Pressure as a means of fixing the lattice parameter c of CoNi3Si3Ge (Pm)

Target: a lattice parameter c of 5.7250 Å ± 0.0030 Å for CoNi3Si3Ge (Pm). Parameter varied: pressure. Method: MACE-MPA-0, MACE. Only the settings 0, 1.5, 3 and 6 GPa are available for the calculations.

At 1.5 GPa the first result is 5.7392 Å. The current result is too high. It is known that pressure usually shortens the lattice parameters, so the search moves to 6 GPa, where the value is 5.7000 Å. The last two runs, joined by a straight line, place the target at about 3.1 GPa. At 3 GPa, the nearest setting available, the result is 5.7254 Å. With this result inside the tolerance, the search is concluded.